## Screening crystals of space group I-4m2 for a target Young's modulus

I looked for a Young's modulus of 126.76 GPa, within 20.00 GPa, among 13 crystals of space group I-4m2. Each candidate was calculated in turn, using PBEsol in the unnamed code.

The table lists the formation energy of every candidate. These values come from earlier calculations.

```json
[
  {"candidate": "AlCuPt2", "formation energy (eV/atom)": -0.546},
  {"candidate": "TiTa2NbC4", "formation energy (eV/atom)": -0.775},
  {"candidate": "SiGe9", "formation energy (eV/atom)": 0.010},
  {"candidate": "Si4GeC5", "formation energy (eV/atom)": -0.139},
  {"candidate": "In5As2P3", "formation energy (eV/atom)": -0.199},
  {"candidate": "In5Sb2P3", "formation energy (eV/atom)": -0.109},
  {"candidate": "HfTi2TaN4", "formation energy (eV/atom)": -1.698},
  {"candidate": "ZrHf2NbN4", "formation energy (eV/atom)": -1.716},
  {"candidate": "MgZn4S5", "formation energy (eV/atom)": -0.941},
  {"candidate": "Zr2HfAlN4", "formation energy (eV/atom)": -1.632},
  {"candidate": "In5Bi2P3", "formation energy (eV/atom)": -0.032},
  {"candidate": "YSc2InN4", "formation energy (eV/atom)": -1.389},
  {"candidate": "Ti2SiGeO8", "formation energy (eV/atom)": -2.575}
]
```

For crystals of space group I-4m2, earlier results show a clear trend. A higher formation energy usually means a lower Young's modulus. So I picked candidates with that in mind.

I started with YSc2InN4, which gave 308.60 GPa. The value was too high, so the next candidate needed a higher formation energy. AlCuPt2 has −0.546 eV/atom. Its result was 125.54 GPa. This one fits, so I stopped here.